# Finding the thickness of a film with (100) faces at which SrCl2 (Pnnm) has the desired electron affinity

This search concerns SrCl2 (Pnnm): which thickness of a film with (100) faces brings its electron affinity to 1.909 eV, within 0.005 eV? Each run is a calculation with r2SCAN+D3(BJ)-ATM in the unnamed code. The available settings are limited to 6.6, 9.9, 13.2 and 16.5 Å, and no runs can be made at other values.

Starting at 9.9 Å, the result is 1.990 eV. Too high. With one run only, the direction is unclear, and a second run at 13.2 Å is made. It yields 2.013 eV. The last step led away from the target. Turning to the other side, the run at 6.6 Å gives 1.909 eV. This is within the tolerance, and the search ends here.

All runs described above are listed below in the order in which they were made.

\begin{tabular}{lr}
\hline
thickness (Å) & electron affinity (eV) \\
\hline
9.9 & 1.990 \\
13.2 & 2.013 \\
6.6 & 1.909 \\
\hline
\end{tabular}